Using GPAW 26.7.0 and PBEsol, we search for the pressure at which SiC (wurtzite) reaches a lattice thermal conductivity at 300 K of 519.0 W/(m K) within 6.0 W/(m K). Calculations are available only at the following settings: 0, 1.5, 3 and 6 GPa.

A first calculation at 0 GPa returns 491.2 W/(m K).
Our first choice was an extreme setting, and it produced a value that is too low. Only one side of the range is left to search. Running 3 GPa gives 548.1 W/(m K).
A straight line through the last two runs reaches the target at about 1.5 GPa. The nearest available setting is 1.5 GPa, which gives 519.5 W/(m K).
We have reached the target of 519.0 W/(m K) within the tolerance, so we stop.

Below, the runs just described are set out in the order they were performed.

```
pressure (GPa)  lattice thermal conductivity at 300 K (W/(m K))
0                                                         491.2
3                                                         548.1
1.5                                                       519.5
```